RbVCl3 (P6_3/mmc): solving for the share of Cl replaced by S at a given lattice parameter c

For RbVCl3 (P6_3/mmc), which share of Cl replaced by S brings the lattice parameter c to 6.0748 Å, within 0.0100 Å? Each trial is a PBE calculation in VASP. The available settings are 0, 5.56, 8.33 and 16.67 %. There are no runs at any other setting.

The first run is at 0 % and gives 6.2412 Å.
Too high at an extreme setting means the search can only move one way. The next run uses 5.56 % and returns 6.1127 Å.
A straight line through the last two runs reaches the target at about 7.2 %. The nearest available setting is 8.33 %, which gives 6.0692 Å.
That is close enough to 6.0748 Å, within the tolerance, so the search ends after three runs.